# Adjusting biaxial strain in the (11-20) plane to reach a chosen mean nearest-neighbour distance in MoSn3S8 (R-3m)

I wanted to find the biaxial strain in the (11-20) plane at which the mean nearest-neighbour distance of MoSn3S8 (R-3m) reaches 2.511 Å, within 0.001 Å, using PBE calculations in GPAW 26.7.0. Only the settings -3.6, -2.4, -1.2 and 0 % are open to me for calculations.

Starting point: 0 %, result 2.519 Å.

The last value was too high. Because stretching a crystal usually moves its atoms apart, I chose -2.4 % for the next run, and it gave 2.503 Å.

The linear estimate from the two latest runs is -1.2 %. Taking the nearest setting, -1.2 %, I obtained 2.511 Å.

The result lies within the tolerance of the target, so no further runs are needed.